This report follows a search among 10 crystals of two elements. The target is a longitudinal speed of sound of 6.6 km/s within 0.1 km/s, and we calculate each candidate with PBEsol in the unnamed code.

The table shows the volume per atom of every candidate, taken from earlier calculations.

```
candidate          volume per atom (Å³)
GaCo (CsCl type)                   11.5
Pt5Rh (P4/mmm)                     14.8
TaNb (P4/mmm)                      17.6
CoCu2 (I4/mmm)                     11.0
Nb2N3 (P-3m1)                      10.3
ZrO2 (P2_1/c)                      11.6
YIr5 (P6/mmm)                      16.9
LiAu2 (CdI2 type)                  15.7
Ge11Sn (P3m1)                      23.8
CuPd3 (I4/mmm)                     13.8
```

Among crystals of two elements, a larger volume per atom mostly goes with a lower longitudinal speed of sound, according to earlier results. The search uses this to pick candidates.

The search begins with Nb2N3. Its longitudinal speed of sound is 8.5 km/s. Too high. We therefore turn to LiAu2, whose volume per atom is larger at 15.7 Å³, and obtain 3.2 km/s. A linear estimate from the last two results suggests a volume per atom of roughly 12.2 Å³. The closest remaining candidate is ZrO2, with 11.6 Å³, whose calculation yielded 7.2 km/s. We are above the target and move to a larger volume per atom: CuPd3, at 13.8 Å³, yields 4.9 km/s. The search ends without a match. The results so far and the rule that guides the search place the wanted crystal at a volume per atom between 11.6 Å³ and 13.8 Å³, but none of the untried candidates falls in that range. The closest result is that of ZrO2, at 7.2 km/s.